Target: a volume per atom of 31.3 Å³ for BaCl2 (Pnma), within 1.0 Å³, to be reached by adjusting the share of Cl replaced by I. Runs use LDA in the unnamed code. Possible settings: 0, 12.5, 62.5, 87.5 and 100 % only.

Starting at 87.5 %: 36.9 Å³.
The value is above the target. A single run says nothing about direction, so 12.5 % is tried as well and gives 28.2 Å³.
A linear estimate from the last two runs points to about 39 %. The closest available setting, 62.5 %, gives 34.7 Å³.
Search ends without a match. 31.3 Å³ lies between the results of the neighbours 12.5 % and 62.5 %, yet both miss the tolerance. 12.5 % comes closest at 28.2 Å³, and linear interpolation puts the target near 36 %.

Table of these runs, chronological:

```
share replaced (%)  volume per atom (Å³)
87.5                                36.9
12.5                                28.2
62.5                                34.7
```